We want to find the biaxial strain in the (10-10) plane at which AlInAsP (R3m) has a density of 4.13 g/cm³, give or take 0.01 g/cm³. To find it, we run PET-MAD-S 1.6 calculations in UPET. The available settings are limited to -2, -1, 0, +1 and +2 %.

At -1 %, the first calculation yields 4.29 g/cm³. Our current value is too high, and stretching a crystal usually lowers its density. The search therefore moves to 0 %, which gives 4.23 g/cm³. From a straight line through the previous two runs, the estimate is about +1.7 %. The next run is at +2 %, as near to it as we can get, giving 4.13 g/cm³. That is within the tolerance, so the search ends here.

To close this part, the table below shows each of the runs in turn, in the order they were made.

| strain (%) | density (g/cm³) |
|---|---|
| -1 | 4.29 |
| 0 | 4.23 |
| 2 | 4.13 |